### Which share of P replaced by As gives AlGa2P3 (I-4m2) the lattice parameter a we want?

We want to know at which share of P replaced by As the lattice parameter a of AlGa2P3 (I-4m2) comes to 3.90 Å, allowing 0.01 Å either way. PBEsol calculations in the unnamed plane-wave code will tell us. The available runs cover 0, 33.3, 50, 83.3 and 100 %, and no other settings.

Our first run is at 0 %. The result is 3.85 Å.

Our first run sat at the end of the range of settings, and its value came out too low. Only settings on one side remain, so we try 33.3 % next, which gives 3.90 Å.

This lies within the tolerance of the target, so no further runs are needed.